# CsCl (rock salt): finding the thickness of a film with (001) faces that gives the wanted electron affinity

Here we look for a thickness of a film with (001) faces that brings the electron affinity of CsCl (rock salt) to 1.02 eV. The tolerance is 0.01 eV. The runs use HSE06 in Quantum ESPRESSO. We did not relax the structures with the same method. That step was done with PBEsol. Pick from 3.4, 6.9, 10.3 and 13.8 Å. Those are the only settings we can run.

At 13.8 Å, the first run gives 0.82 eV. Since the first setting was at the end of the list and gave a value that is too low, the remaining settings all lie on one side. We take 10.3 Å. The result is 0.85 eV. The last step helped but did not reach the target. We go further, to 6.9 Å. It gives 0.86 eV. The value moved toward the target, but not all the way. The next setting is 3.4 Å, further on. There we get 1.02 eV. This is close enough to the target of 1.02 eV, and we stop after four runs.

The table below lists all of these runs, in the order they were made.

```
thickness (Å)  electron affinity (eV)
13.8                             0.82
10.3                             0.85
6.9                              0.86
3.4                              1.02
```